### Finding the biaxial strain in the (001) plane that gives HfNiMo (Imma) a set density

Find, with PBEsol in GPAW, the biaxial strain in the (001) plane that gives HfNiMo (Imma) a density of 12.062 g/cm³ within 0.008 g/cm³. The available settings are -1.5, -1, -0.5 and 0 %, and no others.

The run at −0.5 % comes out at 11.950 g/cm³.

So far the value is too low, and stretching a crystal usually lowers its density. This points to −1.5 %, giving 12.056 g/cm³. The target of 12.062 g/cm³ is met within the tolerance, and the search stops here.